The question is at what pressure the lattice parameter a of TiHgBi2O6 (P4mm) equals 5.203 Å, give or take 0.005 Å. Each run is an LDA calculation in SIESTA. The choice is limited to 0, 2, 4 and 6 GPa. Settings in between can't be run.

The first run, at 0 GPa, gives 5.273 Å. So far the result is too high. We know that pressure usually shortens the lattice parameters. That points to 2 GPa, which gives 5.244 Å. A linear estimate from the last two points puts the target near 4.8 GPa. We run the closest available setting, 4 GPa, and get 5.218 Å. The last two runs, joined by a straight line, point to about 5.2 GPa. So the next run is at 6 GPa, the nearest setting available, and it gives 5.195 Å. No available setting hits 5.203 Å. It lies between the results of the neighbouring settings 4 GPa and 6 GPa, and both miss the tolerance. Closest is 6 GPa at 5.195 Å. By linear interpolation, the target would be reached at about 5.3 GPa.